Search over strain along [11-20] under uniaxial stress for LiTaO3 (R3c). Target mean nearest-neighbour distance: 1.9457 Å ± 0.0002 Å. Method PBEsol, program VASP 6.6.1. The available settings are -1, -0.5, 0, +0.5 and +1 %, and no others can be run.

First run at -1 % gives 1.9391 Å.

Current result: too low. Because stretching a crystal usually moves its atoms apart, 0 % is the setting to try next. The run gives 1.9453 Å.

The step went the right way but too little. At +0.5 % the result is 1.9463 Å.

The target of 1.9457 Å is bracketed by the neighbouring settings 0 % and +0.5 %, yet both results miss the tolerance. The nearer one is 0 %, giving 1.9453 Å. A straight line between them reaches 1.9457 Å at about +0.20 %. No available setting meets the target.